In this example we had 8 films that contain cobalt and wanted to find one with a maximum atomic spin moment of 2.2 μB, within 0.1 μB. We calculated the maximum atomic spin moment with r2SCAN in VASP, one candidate at a time. All structures had been relaxed with LDA before we ran the calculations described here.

The density of states near the Fermi level of each candidate was already known from earlier calculations. We listed these values in the table below.

| candidate | crystal structure | film | DOS within 0.2 eV of the Fermi level (states/eV per atom) |
|---|---|---|---|
| CoPd(10-10) | P-3m1 | 4.5 Å | 0.9 |
| MnCoSi(010) | Pnma | 3.5 Å | 0.6 |
| CoRh(100) | Pmmn | 9.1 Å | 0.8 |
| Fe2CoNi2Pt(100) | – | 12 Å, Pt at the surface | 0.7 |
| Fe2CoNi(110) | P4/mmm | 6.0 Å | 0.6 |
| Co4Cu(001) | Immm | 18.2 Å | 0.8 |
| FeCoNiPt(110) | P4mm | 3.7 Å | 0.8 |
| FeCoNi(100) | – | 12 Å, Co at the surface | 0.8 |

Among films that contain cobalt, a higher density of states near the Fermi level had mostly gone together with a smaller maximum atomic spin moment in earlier results. This pattern helped us decide which candidate to try.

As the first candidate we took MnCoSi(010). The result was 3.4 μB. The last value was too high, so we looked for a higher density of states near the Fermi level. With 0.8 states/eV per atom, CoRh(100) fit, and it gave 2.2 μB. Its result fell within the tolerance of the target, and we ended the search after two runs.